Tuning the lattice parameter a of PdTe2 (CdI2 type) by pressure

At what pressure does PdTe2 (CdI2 type) have a lattice parameter a of 4.0098 Å, within 0.0020 Å? Calculations with PBEsol in GPAW 26.7.0 answer this. Runs exist for 0, 1, 2 and 3 GPa only.

Starting at 0 GPa yields 4.0330 Å. Given that pressure usually shortens the lattice parameters, and that the present result is too high, the search continues with 2 GPa. The value there is 4.0088 Å. The search is complete after two runs, since the result lies within the tolerance.